Finding the strain along [001] under uniaxial stress that gives BaSrZrSnO6 (F-43m) the mean nearest-neighbour distance I want

The aim is to locate the strain along [001] under uniaxial stress for which the mean nearest-neighbour distance of BaSrZrSnO6 (F-43m) comes to 2.2281 Å within 0.0004 Å, using PBEsol in the unnamed plane-wave code. Only -1.5, 0, +1.5 and +3 % are available as settings for the runs.

The search begins at 0 %, which gives 2.2264 Å.

The value so far is too low, and since stretching a crystal usually moves its atoms apart, the next setting to try is +1.5 %, which gives 2.2270 Å.

A linear estimate from the last two results points to roughly +4.3 %. Running at +3 %, the nearest setting to that, gives 2.2281 Å.

That meets the target within the tolerance, so we can stop here.

The table below lists every run from the steps above, in the order they were carried out.

```
strain (%)  mean nearest-neighbour distance (Å)
0                                        2.2264
1.5                                      2.2270
3                                        2.2281
```